Among 10 crystals that contain tantalum, I wanted one with a density of states near the Fermi level of 0.367 states/eV per atom, to within 0.030 states/eV per atom. The density of states near the Fermi level was calculated with PBE in GPAW for one candidate at a time. All structures come from an earlier relaxation with r2SCAN.

The table below lists the mean atomic mass of each candidate, which was already known.

```
candidate  structure  mean atomic mass (u)
ZrTaNb2N4       P3m1                 64.25
Ta6PtRh       P4/mmm                172.96
TaSi2         P6_422                 79.04
Ta2Cl           C2/m                132.45
TiTaNbMo3       Cmm2                101.60
HfTaSi2         R-3m                103.90
TaRu          P4/mmm                141.01
TaMo3           R-3m                117.20
TaWSiC          Pmm2                101.22
TaNb2N3           Cm                 68.13
```

The choice follows a trend seen earlier among crystals that contain tantalum, where a higher mean atomic mass mostly goes with a higher density of states near the Fermi level.

1. I started with TiTaNbMo3, which gives 0.967 states/eV per atom.
2. Since the result is above the target, I picked ZrTaNb2N4, with a lower mean atomic mass of 64.25 u. Its result is 0.214 states/eV per atom.
3. Linear estimate: mean atomic mass of about 71.84 u. Nearest candidate left: TaNb2N3 (68.13 u), result 0.081 states/eV per atom.
4. For TaNb2N3 the value went the wrong way despite its mean atomic mass. The rule of thumb does not hold every time, and I carried on. Since the result is below the target, I picked TaWSiC, with a higher mean atomic mass of 101.22 u. Its result is 0.425 states/eV per atom.
5. To bring the value down I chose TaSi2, with a lower mean atomic mass (79.04 u). It gives 0.354 states/eV per atom.

This is the crystal I was looking for, so the search ends here.